Finding the strain along [0001] under uniaxial stress that gives InAgAu2Sn (P3m1) a chosen density

The question is which strain along [0001] under uniaxial stress gives InAgAu2Sn (P3m1) a density of 10.710 g/cm³, with a tolerance of 0.004 g/cm³. Runs with PET-OMat-S in UPET 0.3.1 settle it. The calculations cover only the settings 0, +1.5, +3 and +4.5 %.

At 0 %, the starting point, the calculation yields 10.729 g/cm³.
So far the value is too high. Given that stretching a crystal usually lowers its density, the search turns to +3 %, where the calculation yields 10.677 g/cm³.
A straight line through the two latest runs meets the target near +1.1 %. The closest setting on offer is +1.5 %. It returns 10.708 g/cm³.
This meets the target 10.710 g/cm³ within the tolerance and ends the search after three runs.